## Finding the pressure that gives NaCl (rock salt) a target lattice parameter a

The target is a lattice parameter a of 5.480 Å for NaCl (rock salt), with a tolerance of 0.020 Å, and the setting to be varied is the pressure. The calculations are done with PET-MAD-S 1.6 in UPET. The calculations are possible at the settings 0, 2, 4, 6 and 8 GPa and at no others.

As a starting point, a run at 4 GPa yields 5.397 Å.

So far the value is too low. Since pressure usually shortens the lattice parameters, the next setting should lie on the side that corrects this, and 2 GPa was chosen. It gave 5.487 Å.

This is within the tolerance, and the search ends here after two runs.